# Finding the biaxial strain in the (0001) plane that gives SiO2 (P6_222) a prescribed in-plane stress

At what biaxial strain in the (0001) plane does the in-plane stress of SiO2 (P6_222) come to 2.77 GPa? A result within 0.30 GPa is accepted, and each run is made with PBE in Quantum ESPRESSO. Only a limited set of settings is available for the calculations, namely -2, -1, +1 and +2 %.

First, the calculation is carried out at −1 %. The result is −1.44 GPa. It is known that more stretching needs more tensile stress. With the current value too low, the setting is therefore moved to +2 %, and 2.87 GPa is obtained. Since this lies within the tolerance, no further run is needed.